# Determination of the biaxial strain in the (001) plane at which Mn4GaCo2Si (P-4m2) attains a target density

Calculations with PET-OMat-S in UPET 0.3.1 were used to find the biaxial strain in the (001) plane that brings the density of Mn4GaCo2Si (P-4m2) to 7.665 g/cm³ within 0.010 g/cm³. Calculations are available only at -1.2, 0, +1.2 and +2.4 %.

A first run was made at 0 %. It gives 7.856 g/cm³.

It is known that stretching a crystal usually lowers its density. As the value so far is too high, the next run used +2.4 % and yielded 7.663 g/cm³.

This is within the tolerance, and the search ends after two runs.